### Maximum zone-centre phonon frequency without LO shift of SiGe (zinc blende) as a function of shear strain between [110] and [001]

The question is at which shear strain between [110] and [001] the maximum zone-centre phonon frequency without LO shift of SiGe (zinc blende) comes to 415.08 cm⁻¹ to within 0.50 cm⁻¹. It is answered by calculations with r2SCAN in the unnamed code. Calculations can be carried out at the following settings only: 0, +1.8, +3.6 and +5.4 %.

At +1.8 % the first result is 418.28 cm⁻¹. Above target, direction unknown. Second run at +3.6 %: 421.56 cm⁻¹. A straight line through the last two runs reaches the target at about 0.0 %. The nearest available setting is 0 %, which gives 414.75 cm⁻¹. This is within the tolerance, and the search ends.

The table below records every run in the sequence in which it was made.

| strain (%) | max. phonon at Γ, no LO shift (cm⁻¹) |
|---|---|
| 1.8 | 418.28 |
| 3.6 | 421.56 |
| 0 | 414.75 |